For ZnO (zinc blende), the biaxial strain in the (001) plane required to bring the mean nearest-neighbour distance to 1.968 Å, within 0.001 Å, was established by a series of PBEsol calculations with Quantum ESPRESSO. Runs can be performed only at the settings -2, -1, 0, +1 and +2 %, and no intermediate values are accessible.

A value of 1.971 Å resulted from the initial run at 0 %. The value obtained so far was too high. Since stretching a crystal usually moves its atoms apart, the search moved to -1 %, which gave 1.968 Å. This result agrees with the target within the tolerance, so that no further runs were required.